The question is which of 13 crystals of two elements reaches a Debye temperature of 119 K within 9 K. Each candidate gets its own PET-MAD-S 1.6 calculation in UPET 0.3.1.

I list the mean nearest-neighbour distance of each candidate here, as known from earlier calculations.

| candidate | mean nearest-neighbour distance (Å) |
|---|---|
| InCu7 (Fm-3m) | 2.6184 |
| Ta3W4 (R3) | 2.7490 |
| GaS (rock salt) | 2.5990 |
| TaAl5 (P-3m1) | 2.8058 |
| SnPb3 (P-4m2) | 2.9393 |
| SnS (rock salt) | 2.9140 |
| Nb2C (CdI2 type) | 2.1957 |
| NbMo3 (R-3m) | 2.7616 |
| Zn2Sn (antifluorite) | 2.7476 |
| CuIr3 (Cu3Au type) | 2.6922 |
| Ge7C (P3m1) | 2.2768 |
| AlAs (wurtzite) | 2.4584 |
| AlAs (NiAs type) | 2.6314 |

Among crystals of two elements, a larger mean nearest-neighbour distance has mostly gone with a lower Debye temperature in earlier results, so I let that guide which candidate to try.

The first candidate is Ta3W4, and its Debye temperature comes out as 279 K. To bring the value down I go to a larger mean nearest-neighbour distance: SnPb3 at 2.9393 Å gives 124 K. The result is close enough to 119 K, which makes this the crystal I was after.